We want the biaxial strain in its plane at which GaInS2 (single layer) has a minimum direct gap of 2.26 eV. A tolerance of 0.01 eV is allowed. The runs use PBEsol in VASP 6.6.1. Runs are possible only at -2, -1, 0, +1 and +2 %.

The search begins at 0 %, where the value is 2.16 eV. Too low. With one point the direction is unclear. A second run at +1 % gives 1.95 eV. The last step went the wrong way. So the next run is on the other side, at -1 %. It gives 2.26 eV. Close enough. The search stops after three runs.